The aim is to find the biaxial strain in the (001) plane for which GaAs (zinc blende) has a volume per atom of 24.081 Å³, with a tolerance of 0.060 Å³. Each run is a calculation with optB88-vdW in VASP. Calculations are available only at the following settings: -1.5, 0, +1.5 and +3 %.

We start at 0 %, which gives 23.646 Å³. At this point the result is too low. It is known that stretching a crystal usually gives it more volume. The search therefore continues with +3 %, and the value becomes 24.425 Å³. Drawing a straight line through the last two results, we expect the target at about +1.7 %. The run at +1.5 %, the nearest setting we can use, gives 24.043 Å³. This is within the tolerance, so the search stops here.